Search over pressure for a target lattice parameter c in Si3GeSnC3 (P3m1)

At which pressure does the lattice parameter c of Si3GeSnC3 (P3m1) come to 11.260 Å, within 0.005 Å? We answer this with r2SCAN runs in GPAW. The setup allows runs at 0, 3, 6, 9 and 12 GPa and at no other settings.

We begin with 0 GPa, which yields 11.394 Å. The current value is too high. Because pressure usually shortens the lattice parameters, the search continues with 3 GPa and gets 11.340 Å. The trend is right but the step too small. We push on to 6 GPa and obtain 11.299 Å. The linear estimate from the last two runs points to 8.9 GPa. We run at 9 GPa, the closest setting we have, and get 11.270 Å. The value moves toward the target but does not reach it, so we go further to 12 GPa: 11.244 Å. Between the neighbouring settings 9 GPa and 12 GPa, the result passes 11.260 Å, but neither run lands within the tolerance. The closest setting is 9 GPa with 11.270 Å. A linear estimate places the target at roughly 10.2 GPa.